Among 10 films with (11-20) faces, we seek one with a surface energy of 1.589 J/m² within 0.050 J/m². The calculations use MACE-MPA-0 as implemented in MACE, one candidate at a time. Earlier calculations give the mean nearest-neighbour distance of each candidate, as listed below.

```
candidate          crystal structure    film  mean nearest-neighbour distance (Å)
CdHg2Te2Se(11-20)               P3m1   6.9 Å                               2.7421
TeO3(11-20)                     R-3c   7.6 Å                               1.9057
GaAlP2(11-20)                   P3m1   9.7 Å                               2.3430
CuAu(11-20)                  WC type   4.3 Å                               2.5691
Mg3P2(11-20)                   P-3m1   6.2 Å                               2.5509
Cs6IClO2(11-20)                P-6m2  16.2 Å                               3.0285
In2TlP3(11-20)                  P3m1   8.4 Å                               2.5503
InAg2(11-20)                    R-3m   4.7 Å                               2.8442
AlGaO3(11-20)                    R3c   9.8 Å                               1.8632
TiAl2Co(11-20)                   R3m   5.7 Å                               2.4037
```

Previous results on films with (11-20) faces indicate that the surface energy is mostly lower where the mean nearest-neighbour distance is larger. The search relies on this trend.

The search begins with GaAlP2(11-20). Its surface energy is 0.739 J/m².

The value lies below the target, so we move to a smaller mean nearest-neighbour distance. AlGaO3(11-20) has 1.8632 Å and gives 1.565 J/m².

The target is met by AlGaO3(11-20), with 1.565 J/m². The search used two runs in total.